Adjustment of pressure to set the density of YRu2Si2 (I4/mmm)

The aim was to find the pressure at which the density of YRu2Si2 (I4/mmm) reached 7.112 g/cm³, within 0.020 g/cm³. This was answered with RPBE calculations in GPAW. No runs were possible between or beyond the listed settings, which were 0, 4, 8 and 12 GPa.

The run at 0 GPa came first and gave 6.762 g/cm³. So far the value had been too low. It is known that pressure raises the density. On that basis 4 GPa was chosen next, and it gave 6.942 g/cm³.

A linear estimate from the last two runs put the target at about 7.8 GPa. The run was made at 8 GPa, the nearest available, and gave 7.105 g/cm³. That met the target of 7.112 g/cm³ within the tolerance, so the search stopped.